This search seeks the strain along [0001] under uniaxial stress for which the mean nearest-neighbour distance of KTiPCl (R3m) equals 2.6617 Å within 0.0007 Å. All runs are PBEsol calculations in Quantum ESPRESSO 7.5. Only the settings -4.5, -3, -1.5 and 0 % are available for calculation.

At 0 %, the first run yields 2.6649 Å. The search has so far given a value that is too high. We used the fact that stretching a crystal usually moves its atoms apart to choose the next setting. That setting is −1.5 %. The result is 2.6614 Å. This is within the tolerance. The search is complete.